For 12 crystals of space group P3m1, the question is which one has a minimum direct gap of 2.40 eV within 0.10 eV. Runs use vdW-DF-C09 with SIESTA 5.4.2, one crystal at a time. Before these calculations, all structures had been relaxed with PBEsol. For every candidate the mean atomic mass is available beforehand:

```
candidate   mean atomic mass (u)
MgZn3O4                       36
MgZn8CdO10                    41
Y2ScAl3N6                     32
MgGeO2                        32
ScAlN2                        25
Si4SnC5                       29
Al2BN3                        18
Al2BAs3                       48
ScAl3In2N6                    37
MgZnO2                        30
Al2BP3                        26
Al2GaIn3N6                    46
```

Among crystals of space group P3m1, a higher mean atomic mass has mostly gone with a smaller minimum direct gap in earlier results. The choice of the next candidate relies on this, within crystals of space group P3m1 only.

First candidate: MgGeO2, giving 1.22 eV. The next candidate, ScAlN2, has a lower mean atomic mass of 25 u and gives 3.24 eV. A linear estimate through the last two points gives a mean atomic mass of about 28 u, so Si4SnC5, at 29 u, is next. It yields 2.39 eV. The search stops here, since this crystal meets the target. Total: three runs.